The band gap of BiSCl (Pnma) as a function of the biaxial strain in the (001) plane

We seek the biaxial strain in the (001) plane at which BiSCl (Pnma) attains a band gap of 2.04 eV, within 0.01 eV, using r2SCAN+D4 calculations in VASP. Structural relaxation had been carried out in advance with PBE+D3(BJ). Calculations are, however, available only at -1.5, 0, +1.5 and +3 %, so the answer must be drawn from these settings alone.

The calculation at 0 % returns 2.10 eV. This is too high, and a single run does not show in which direction to proceed, so a second run is made at +1.5 %. It gives 2.04 eV. With the target met to within the tolerance, nothing further is required.